## Screening crystals that contain tin by effective hole mass

Among 9 crystals that contain tin, we search for an effective hole mass of 0.443 mₑ, with a tolerance of 0.050 mₑ. The effective hole mass is calculated for one candidate after another, with PBEsol+D3 in SIESTA. The structures used here come from an earlier relaxation with PBEsol.

The following table gives the band gap of every candidate, taken from earlier calculations.

| candidate | band gap (eV) |
|---|---|
| Sn5PbC6 (P3m1) | 0.579 |
| Si6SnC7 (R3m) | 0.374 |
| Cs2Sn2Br3Cl3 (P-4m2) | 0.365 |
| Si2GeSnO8 (Cmm2) | 2.188 |
| Sr2SnO4 (I4/mmm) | 2.662 |
| Si4GeSn3C8 (R3m) | 0.803 |
| SiGe2SnO8 (Immm) | 1.707 |
| Si4Ge3SnC8 (R3m) | 1.168 |
| MgCdSn2O6 (R3) | 1.639 |

I used a trend from earlier results for crystals that contain tin. In these, a larger band gap mostly comes with a larger effective hole mass.

We start with SiGe2SnO8. The result is 1.338 mₑ.

The value is too high, so the next crystal needs a smaller band gap. We try Sn5PbC6 (0.579 eV) and get 0.177 mₑ.

A straight line through the last two results puts the target at a band gap of about 0.837 eV. Of the crystals left, Si4GeSn3C8 comes closest, at 0.803 eV. It gives 0.449 mₑ.

That matches the target of 0.443 mₑ within the tolerance. The search ends with this crystal.